To find the strain along [100] under uniaxial stress at which Si13Ge3 (Cm) has a transverse strain of 0.360 % within 0.030 %, runs at several settings are calculated with PBE in GPAW. Calculations are available only at -2, -1, +1 and +2 %.

The calculation at +2 %, the first in the series, gives -0.325 %. So far the value is too low. It is known that a crystal that is stretched in one direction usually shrinks across it, and this points to -1 % as the next setting. The calculation there gives 0.169 %.

By a linear estimate from the last two runs, the target lies at about -2.2 %. The closest setting that can be used is -2 %, and it gives 0.352 %. The target is reached within the tolerance, and the search finishes here.